The aim is to identify, among 10 crystals of space group P-4m2 that contain tin, a crystal whose longitudinal speed of sound is 3.85 km/s within 0.09 km/s. Calculations with MACE-MPA-0 in MACE are performed on one candidate at a time. The mean nearest-neighbour distances of the candidates are known from previous calculations and are given below.

| candidate | mean nearest-neighbour distance (Å) |
|---|---|
| NbGe2Sn | 2.5918 |
| Si2GeSn | 2.4834 |
| CdSnAs2 | 2.6769 |
| GeSnPb2 | 2.8146 |
| SiGe2Sn | 2.4881 |
| SiGeSn2 | 2.6141 |
| Si3Sn | 2.4561 |
| SiSn3 | 2.6841 |
| Ge2SnPb | 2.6879 |
| GeSn2C | 2.3571 |

Prior results for crystals of space group P-4m2 that contain tin suggest that the longitudinal speed of sound is mostly lower where the mean nearest-neighbour distance is larger, and the search makes use of this relation.

1. The initial candidate, Si3Sn, gives a value of 5.76 km/s.
2. The value lies above the target. The next candidate is therefore Ge2SnPb, with a larger mean nearest-neighbour distance of 2.6879 Å, and its calculation yields 2.95 km/s.
3. Joining the last two results by a straight line indicates a mean nearest-neighbour distance of roughly 2.6137 Å for the target. The nearest remaining candidate is SiGeSn2 (2.6141 Å), which gives 4.31 km/s.
4. A linear estimate from the last two results puts the target near a mean nearest-neighbour distance of 2.6391 Å. Of the candidates still available, CdSnAs2, at 2.6769 Å, is closest, and its calculation yields 3.43 km/s.

Taken together with the guiding rule, the results place the mean nearest-neighbour distance of the desired crystal between 2.6141 Å and 2.6769 Å, in keeping with the target of 3.85 km/s. No candidate yet to be examined has a mean nearest-neighbour distance in this range, and the search therefore concluded without a result. Of the crystals computed, CdSnAs2 came closest, with 3.43 km/s.